# Choosing pressure to set the lattice parameter a of AlPd3Bi2Cl2 (I-4m2)

Using PBE+D3(BJ) in VASP 6.6.1, I look for the pressure at which AlPd3Bi2Cl2 (I-4m2) reaches a lattice parameter a of 3.6156 Å, within 0.0020 Å. The settings I can compute are limited to 0, 0.5, 1 and 2 GPa.

The first run, at 0 GPa, gives 3.6198 Å. My current result is too high, and pressure usually shortens the lattice parameters. I therefore chose 0.5 GPa and obtained 3.6119 Å. I stop here without a hit. The target, 3.6156 Å, falls between the results for the adjacent settings 0 GPa and 0.5 GPa, and neither result is close enough. I record 0.5 GPa as the closest, with 3.6119 Å, and a linear estimate of about 0.27 GPa for the point where 3.6156 Å would be reached.